My question here is simple: what biaxial strain in the (0001) plane brings the volume per atom of AgInTe2 (P3m1) to 35.748 Å³, give or take 0.070 Å³? To find out, I ran MACE-MPA-0 calculations in MACE. The settings available to me were limited to -1.6, -0.8, 0, +0.8 and +1.6 %.

I began with 0 %, which gives 35.195 Å³. So far the value was too low. It is well established that stretching a crystal usually gives it more volume, so the next setting to try was +0.8 %, and it gave 35.551 Å³. The linear estimate from the last two runs is about +1.24 %. The nearest setting I can use is +1.6 %, which gives 35.905 Å³. Here the search comes up empty. The results for +0.8 % and +1.6 %, two neighbouring settings, lie on either side of the target of 35.748 Å³, but both fall outside the tolerance. +1.6 % is the closer, giving 35.905 Å³, and a straight line between the two reaches the target near +1.25 %.